BaZrAl2O6 (R32): finding the pressure that gives the wanted volume per atom

At what pressure does the volume per atom of BaZrAl2O6 (R32) reach 10.86 Å³, within 0.02 Å³? We answer this with MACE-MPA-0 calculations in MACE 0.3.16. Keep the available settings in mind. They are 0, 2, 4 and 6 GPa, and nothing in between.

The first run, at 0 GPa, gives 11.24 Å³. The last value was too high. Since pressure lowers the volume per atom, the right move is toward 2 GPa. The result there is 11.11 Å³. The linear estimate from the last two runs is about 5.8 GPa. The nearest setting is 6 GPa. There we get 10.87 Å³. That is within the tolerance, so the search stops here.

Here are all the runs from above, in the order in which they were done.

| pressure (GPa) | volume per atom (Å³) |
|---|---|
| 0 | 11.24 |
| 2 | 11.11 |
| 6 | 10.87 |